### Which of the crystals of the WC type has the wanted Debye temperature

The task is to find, among 13 crystals of the WC type, a crystal whose Debye temperature is 698 K to within 20 K. The Debye temperature is computed with r2SCAN in VASP, one crystal after another. Below is the mean atomic mass of each candidate, known before the search starts.

| candidate | mean atomic mass (u) |
|---|---|
| TaP | 106.0 |
| NbP | 61.9 |
| CdAu | 154.7 |
| CdAg | 110.1 |
| TiSe | 63.4 |
| TaN | 97.5 |
| VSe | 65.0 |
| TiN | 30.9 |
| AuPt | 196.0 |
| HfSe | 128.7 |
| ZrSe | 85.1 |
| WN | 98.9 |
| MoC | 54.0 |

Previous results for crystals of the WC type indicate that the Debye temperature is mostly lower when the mean atomic mass is higher. That helps us choose among the candidates.

1. Our first candidate, CdAu, gives 146 K.
2. The result is below target, so MoC, with a lower mean atomic mass of 54.0 u, is next. It gives 816 K.
3. Drawing a straight line through the last two results, we expect the target at a mean atomic mass of roughly 71.7 u. We take VSe (65.0 u) and obtain 497 K.
4. Fitting a straight line to the last two results points to a mean atomic mass of about 58.1 u. The nearest candidate left is NbP with 61.9 u, and we find 565 K.

After four runs, we can close the search without a hit. The results and the guiding rule place the wanted mean atomic mass between 54.0 u and 61.9 u, and no remaining candidate lies there. The nearest value we found belongs to MoC, with 816 K.